Which of 12 crystals that contain lead has a mean nearest-neighbour distance of 1.9740 Å, within 0.0200 Å? We calculated the mean nearest-neighbour distance with MACE-MPA-0 in MACE, one candidate at a time. For all candidates, the mean atomic mass is known in advance, as listed below.

| candidate | structure | mean atomic mass (u) |
|---|---|---|
| SrHfSnPbO6 | Pmmm | 68.8 |
| HfRuPb2O6 | P4mm | 79.0 |
| In2PbO4 | Cc | 71.5 |
| BaSrSnPbO6 | F-43m | 64.7 |
| K2Ge2Pb2O7 | P-3 | 57.7 |
| KNaLi6Pb2O8 | P1 | 35.9 |
| TaRuPb2O6 | Pmm2 | 79.2 |
| V3Pb | Pm-3n | 90.0 |
| Zn2Hg2PbS5 | Imm2 | 89.9 |
| Au2PbP2 | Cmcm | 132.6 |
| PbTiO3 | I4/m | 60.6 |
| Li8SnPbO8 | Amm2 | 28.3 |

The choice of candidates was guided by earlier results for crystals that contain lead, in which a higher mean atomic mass mostly goes with a larger mean nearest-neighbour distance.

The search started with BaSrSnPbO6, whose mean nearest-neighbour distance comes out as 2.2631 Å. To lower the result, we selected a crystal with a lower mean atomic mass: Li8SnPbO8, at 28.3 u. Its calculation yields 1.9863 Å. The result lies within the tolerance, and this crystal is therefore the one sought.